The question is which of 15 films with (11-20) faces reaches an electron affinity of 3.98 eV, within 0.09 eV. I compute the candidates one by one with revTPSS in VASP 6.6.1. Before these calculations, the structures were relaxed with PBE.

Earlier calculations provide the band gap for each candidate, as follows.

```
candidate,crystal structure,film,band gap (eV)
AlIn2AsP2(11-20),P3m1,8.3 Å,1.4
Mg4CdS5(11-20),R3m,4.1 Å,3.4
Li4SeS(11-20),R-3m,6.2 Å,3.3
MgScGaO4(11-20),R3m,6.7 Å,3.2
SiGe(11-20),P-3m1,"11.9 Å, H-capped",1.0
CaMg2BiAs(11-20),–,"10 Å, As at the surface",0.8
Al4SbAs2P(11-20),R3m,8.2 Å,1.0
InN(11-20),wurtzite,9.0 Å,0.4
Cd2SeS(11-20),P3m1,8.6 Å,1.8
Al3In2N5(11-20),–,"8 Å, In at the surface",0.9
LaInCu2O4(11-20),–,"8 Å, In at the surface",1.4
MgSnN2(11-20),P3m1,8.6 Å,0.3
Si5Ge(11-20),P3m1,"7.8 Å, H-capped",1.2
Al2AsP(11-20),R3m,9.9 Å,0.9
AlN(11-20),–,"8 Å, Al at the surface",2.8
```

For films with (11-20) faces, a larger band gap has mostly gone with a smaller electron affinity in earlier results, and this guided my choice.

I start with MgScGaO4(11-20), whose electron affinity comes out at 2.62 eV.

Too low, so next comes AlIn2AsP2(11-20) with a smaller band gap of 1.4 eV, giving 3.93 eV.

With this result, the search is complete. This is the crystal I was after.